**Which strain along [11-20] under uniaxial stress gives LiTiSnBiO6 (R3) the wanted volume per atom**

To find the strain along [11-20] under uniaxial stress at which LiTiSnBiO6 (R3) has a volume per atom of 12.04 Å³ (within 0.01 Å³), I ran PBEsol calculations in the unnamed code. Runs are restricted to the following settings: 0, +0.75, +1.5 and +2.25 %.

At 0 %, the first calculation gives 11.88 Å³. So far the value is too low. The next setting follows from the fact that stretching a crystal usually gives it more volume, which points to +0.75 %. Its result is 11.92 Å³. The direction was right, but the step was too small. Going further to +1.5 % gives 11.98 Å³. Linearly, the last two runs point to about +2.25 %. The nearest setting is +2.25 %, and the calculation there gives 12.05 Å³. With this result inside the tolerance, the search is complete after four runs.